In this exercise we look among 13 crystals that contain lead for one with a formation energy of -2.671 eV/atom, within 0.100 eV/atom. The formation energy is calculated for one candidate at a time with PBE in CP2K.

The mean atomic mass of every candidate is known in advance and is given in the following table.

| candidate | mean atomic mass (u) |
|---|---|
| Pb4Se3S (Pm-3m) | 137.22 |
| BaCdPbO4 (I4mm) | 74.42 |
| CaTi2PbO6 (I4mm) | 43.90 |
| La2SnPbO6 (I4/m) | 69.97 |
| Zr2Pb3Se7 (I4/mmm) | 113.07 |
| CsPbI3 (cubic perovskite) | 144.16 |
| GePb2C (R3m) | 124.76 |
| ScNbPb2O6 (Fm-3m) | 64.83 |
| AuPbO2 (P6_3/mmc) | 109.04 |
| VPbSeO2 (P4/mmm) | 73.82 |
| SnPb4Te2Se3 (R3m) | 143.96 |
| Ta2SiGe2PbC2 (P2) | 95.81 |
| SrTi2PbO6 (Pmn2_1) | 48.65 |

For crystals that contain lead, earlier results suggest that a higher mean atomic mass mostly goes with a higher formation energy. This trend helps us decide which candidate to try next. Our first choice is BaCdPbO4. Its formation energy is -1.260 eV/atom. Because the value is above the target, we look for a lower mean atomic mass and take CaTi2PbO6 (43.90 u). Its result is -2.715 eV/atom. This matches the target of -2.671 eV/atom, so the search stops after two runs.